Crystals that contain gallium: looking for a suitable mean nearest-neighbour distance

The question was which of 14 crystals that contain gallium has a mean nearest-neighbour distance of 2.4783 Å, to within 0.0300 Å. I calculated the mean nearest-neighbour distance for one candidate at a time with LAK in VASP 6.6.1. Here are the candidates with their mean atomic mass, which we already know:

```
candidate,mean atomic mass (u)
LiGaSi (half-Heusler),34.92
Cr2Ga (I4/mmm),57.91
GaBAs2 (R3m),57.59
GaAlP2 (R3m),39.66
Ga2BP3 (I-4m2),40.53
Sr2GaBiO6 (Fm-3m),54.99
Ga2In2SbAs2P (Pm),83.96
AlGa5N6 (P3m1),38.30
LuGa3 (Cu3Au type),96.03
Ga3As2P (I-4m2),65.00
GaInAs2 (P-4m2),83.60
ScGa3 (Cu3Au type),63.53
GaAs (rock salt),72.32
Al2GaP3 (P3m1),36.10
```

Past results for crystals that contain gallium show the mean atomic mass and mean nearest-neighbour distance rising together for the most part, with a higher mean atomic mass generally meaning a larger mean nearest-neighbour distance. That shaped the order of the search. GaAlP2 was calculated first and gave a mean nearest-neighbour distance of 2.3091 Å. The value falls short, which calls for a higher mean atomic mass. Sr2GaBiO6, with 54.99 u, gave 2.1698 Å. With Sr2GaBiO6 the search went backwards, despite the rule of thumb, so the mean atomic mass evidently isn't everything. Since the result is below the target, I picked GaInAs2, whose mean atomic mass is higher, at 83.60 u. It came out at 2.5622 Å. A linear estimate based on the last two runs points to a mean atomic mass of about 77.48 u, so I took GaAs, whose mean atomic mass of 72.32 u is the nearest remaining. It gave 2.7029 Å. GaAs went the wrong way, contrary to the rule of thumb, which shows that the mean atomic mass is not the whole story. Being above the target, this pointed towards a lower mean atomic mass, so I took Cr2Ga next, with a mean atomic mass of 57.91 u, and got 2.4750 Å. This crystal fits the target, so no further candidates needed checking.